Goal: a density of 4.206 g/cm³ ± 0.030 g/cm³ for MgSe (rock salt), by varying the share of Se replaced by Te. Calculations: HSE06, the unnamed code. The search is restricted to the settings 0, 16.7, 66.7, 83.3 and 100 %.

At 100 %: 4.840 g/cm³.

With the extreme setting the value is too high, which leaves settings on one side only. 66.7 % comes next and gives 4.660 g/cm³.

Going on in the same direction, the run at 16.7 % gives 4.330 g/cm³.

Not far enough yet. Further on, at 0 %, the result is 4.202 g/cm³.

This lies within the tolerance. Done after four runs.

The table below gathers these runs in sequence.

| share replaced (%) | density (g/cm³) |
|---|---|
| 100 | 4.840 |
| 66.7 | 4.660 |
| 16.7 | 4.330 |
| 0 | 4.202 |